## Which biaxial strain in the (100) plane gives the target mean nearest-neighbour distance in GaInAsP (Pm)

For GaInAsP (Pm), the mean nearest-neighbour distance is to be brought to 2.432 Å within 0.003 Å by choosing the biaxial strain in the (100) plane. Runs use r2SCAN in VASP 6.6.1. The available settings are -3, -1.5, 0, +1.5 and +3 %, and no others.

At 0 %, the first calculation gives 2.452 Å. So far the result is too high. It is known that stretching a crystal usually moves its atoms apart. The search therefore moves to −1.5 %, which gives 2.433 Å. That is within the tolerance, so the search ends here.